Finding a target minimum direct gap within crystals that contain niobium

We search 9 crystals that contain niobium for one with a minimum direct gap of 5.1 eV to within 0.1 eV. Candidates are calculated one after another using HSE06@PBE in GPAW 26.7.0. The geometries were taken from a preceding relaxation with PBEsol.

The mean atomic mass of each candidate is already known and is listed below.

| candidate | structure | mean atomic mass (u) |
|---|---|---|
| NaNbO3 | cubic perovskite | 33 |
| K2NbBiO6 | Fm-3m | 48 |
| NaNbO3 | R3m | 33 |
| TaNbO5 | I4mm | 51 |
| NbAsO4 | Pna2_1 | 39 |
| LiNbZnO4 | P4_122 | 33 |
| Nb2O5 | Pmm2 | 38 |
| Nb2GeO6 | R3 | 39 |
| NbSi2BiO8 | I-4m2 | 41 |

Among crystals that contain niobium, a higher mean atomic mass has mostly gone together with a smaller minimum direct gap in earlier results, and the choice of candidates is guided by this.

For Nb2GeO6, the first candidate, the minimum direct gap comes out as 3.6 eV. The value falls short of the target, so we turn to a lower mean atomic mass and calculate NaNbO3 (R3m) (33 u), which yields 5.1 eV. This crystal is therefore the one that was sought, and the search ends after two runs.